The question addressed is which strain along [001] under uniaxial stress brings the transverse strain of IrO2 (rutile) to −0.3 %, within 0.1 %. Answers are obtained from r2SCAN calculations carried out in the unnamed code. Within this study, a crystal can be evaluated at -2, -1, +1 and +2 % only.

The first run, at +2 %, gives −0.6 %.

The result up to this point is too low. Given that a crystal that is stretched in one direction usually shrinks across it, the setting −1 % is examined next. It gives 0.3 %.

The last two results, joined by a straight line, point to about +1.0 %. Calculation at the nearest available setting, +1 %, returns −0.3 %.

With this result inside the tolerance, the search is complete after three runs.